There are 9 crystals with the wurtzite structure. We need one with an effective hole mass of 1.02 mₑ within 0.02 mₑ. Each candidate is run separately with GLLB-SC in GPAW 26.7.0. The input structures had already been relaxed using PBEsol. Earlier runs already give the band gap for all candidates. See the table.

| candidate | band gap (eV) |
|---|---|
| MgS | 6.30 |
| BN | 7.72 |
| ZnSe | 2.41 |
| GaP | 2.27 |
| AlAs | 2.94 |
| CdS | 2.49 |
| AlSb | 1.91 |
| AlP | 3.29 |
| BeTe | 3.35 |

The choice follows a trend seen in earlier results. For crystals with the wurtzite structure, those with a larger band gap mostly have a larger effective hole mass.

Run 1 is CdS. The effective hole mass comes out at 0.42 mₑ. The value falls short. A crystal with a larger band gap should help. BN, at 7.72 eV, gives 1.01 mₑ. That matches the target of 1.02 mₑ. This is the crystal sought.